**Search over the uniaxial strain along x for a target volume per atom of WC (P-6m2)**

The aim of this part was to find the uniaxial strain along x at which the volume per atom of WC (P-6m2) reached 10.37 Å³, within 0.02 Å³. To answer this, calculations were run with LDA in the unnamed code. Because runs were possible at -3, -2.5, -2, -1.5, -0.5, 0, +0.5, +1, +1.5, +2, +2.5 and +3 % only, the search was restricted to this set of settings.

At 0 %, the first calculation gave 10.13 Å³.
At this point the value was too low. From physics, stretching a crystal usually gives it more volume. Following this, +1.5 % was run next and gave 10.28 Å³.
The last two runs, joined by a straight line, pointed to about +2.40 %. Since the nearest available setting was +2.5 %, the run was made there. It gave 10.38 Å³.
Since this lay within the tolerance, no further runs were needed, and three runs had been made in total.